The band gap across crystals of four elements and the search for a target value

Among 11 crystals of four elements, which one reaches a band gap of 0.903 eV, within 0.100 eV? We calculate the band gap with PBE+D3 in Quantum ESPRESSO, candidate by candidate. The crystal structures were relaxed beforehand with r2SCAN.

Each candidate's mean atomic mass is known in advance, as follows:

| candidate | mean atomic mass (u) |
|---|---|
| Al2Ga2SbAs3 (Pmm2) | 67.49 |
| Zn3Hg3Te5Se (P3m1) | 126.24 |
| LaAl2BiO6 (I-42m) | 49.78 |
| Bi3AsTe5Se (Cm) | 141.88 |
| La2MgInAg4 (P4/mmm) | 106.05 |
| Bi3SbTe5Se (Cm) | 146.57 |
| LaAl2BiO6 (P4/nbm) | 49.78 |
| Na2BiSbO6 (R3) | 47.27 |
| Al3In2Sb2P3 (Cm) | 64.70 |
| MgZn5Al4N8 (C2) | 31.73 |
| AlB3P2N2 (Imm2) | 18.67 |

We know something from earlier results. In crystals of four elements, the band gap is mostly smaller when the mean atomic mass is higher. The search uses this. We start with MgZn5Al4N8. The result is 1.417 eV. Too high. The next choice is LaAl2BiO6 (I-42m), whose mean atomic mass is higher, at 49.78 u. Its result is 2.608 eV. The result for LaAl2BiO6 (I-42m) moved away from the target, against the rule of thumb. So the mean atomic mass is not all that counts. The search continues. We are above the target. We pick a crystal with a higher mean atomic mass. That is Zn3Hg3Te5Se, with 126.24 u, and it gives 0.000 eV. Linear estimate from the last two results: mean atomic mass about 99.77 u. Closest remaining candidate La2MgInAg4 (106.05 u) gives 0.000 eV. The result is too low. Al3In2Sb2P3 has a lower mean atomic mass, namely 64.70 u. It comes out at 0.924 eV. The target was 0.903 eV. This crystal meets it, so the search stops here.